# Searching crystals of space group Pnma for a given formation energy

The search covers 12 crystals of space group Pnma. For each candidate, VASP 6.6.1 calculates the formation energy with PBE+U. The target is −1.944 eV/atom, with a tolerance of 0.100 eV/atom. Earlier calculations give the volume per atom for every candidate. They are listed below.

```
candidate   volume per atom (Å³)
SmMnO3                     12.19
VWO5                       16.76
RbFeGeO4                   18.58
GdCu5Pt                    15.37
LiEuAs                     22.89
KCrTl2O3                   20.15
CsEuCl3                    36.41
CsNiSO4                    19.16
MgFeSiO4                   11.07
Nd2EuFeGe2                 25.93
HfMnO3                     11.97
MnSeO4F                    13.93
```

The choice of candidates is guided by earlier results for crystals of space group Pnma. In these, the formation energy is mostly higher when the volume per atom is larger.

The search begins with VWO5, which gives a formation energy of −2.260 eV/atom. The target is higher than this result. The next choice is CsNiSO4, whose volume per atom is larger, at 19.16 Å³. It gives −1.692 eV/atom. Fitting a straight line to the last two results gives a volume per atom of about 18.10 Å³. Of the candidates left, RbFeGeO4 is closest, with 18.58 Å³. It yields −1.993 eV/atom. This is the crystal the search was looking for. It was found after three runs.